# The mean nearest-neighbour distance of Ni2SiGe (Pmc2_1) as a function of biaxial strain in the (010) plane, with a search for a target value

Here I determine, with PBE calculations in VASP 6.6.1, the biaxial strain in the (010) plane at which Ni2SiGe (Pmc2_1) has a mean nearest-neighbour distance of 2.3169 Å within 0.0007 Å. My calculations cover -1, -0.5, 0, +0.5 and +1 % and nothing else.

At 0 %, the first result is 2.3185 Å. Because stretching a crystal usually moves its atoms apart and the current value is too high, the next setting to try is -0.5 %. It gives 2.3151 Å. I could not find a setting within the tolerance. -0.5 % and 0 % are adjacent settings whose results bracket 2.3169 Å, yet both miss it. 0 % comes closest, at 2.3185 Å. Interpolating linearly between them puts the target at about -0.24 %.